A screen of crystals of space group I-42m by lattice parameter a

Among 10 crystals of space group I-42m, one was sought with a lattice parameter a of 6.54 Å, within 0.02 Å. The optB88-vdW calculations, run in SIESTA 5.4.2, took one candidate at a time.

The table gives the mean atomic mass of each candidate, known in advance.

```json
[
  {"candidate": "NaMn2InS4", "mean atomic mass (u)": 47},
  {"candidate": "Mg2ScCuS4", "mean atomic mass (u)": 36},
  {"candidate": "Cu2HgSnS4", "mean atomic mass (u)": 72},
  {"candidate": "ScTi2CuO6", "mean atomic mass (u)": 30},
  {"candidate": "Mg2InCuS4", "mean atomic mass (u)": 44},
  {"candidate": "Ca2InAgSe4", "mean atomic mass (u)": 77},
  {"candidate": "ScTi2AuO6", "mean atomic mass (u)": 43},
  {"candidate": "Li3PS4", "mean atomic mass (u)": 23},
  {"candidate": "SrCaRu2O6", "mean atomic mass (u)": 43},
  {"candidate": "CaRu2PbO6", "mean atomic mass (u)": 55}
]
```

Previous calculations on crystals of space group I-42m had shown a tendency for the lattice parameter a to be larger when the mean atomic mass was higher. That tendency guided which candidate came next.

The calculation for Li3PS4, the first candidate, gave 5.59 Å.

That was too low, so the next candidate had a higher mean atomic mass: Cu2HgSnS4, with 72 u. It gave 5.70 Å.

With the result too low, the next pick was Ca2InAgSe4, whose mean atomic mass was higher at 77 u. It gave 6.55 Å.

This was the crystal in question, since its value lay within the tolerance of the target.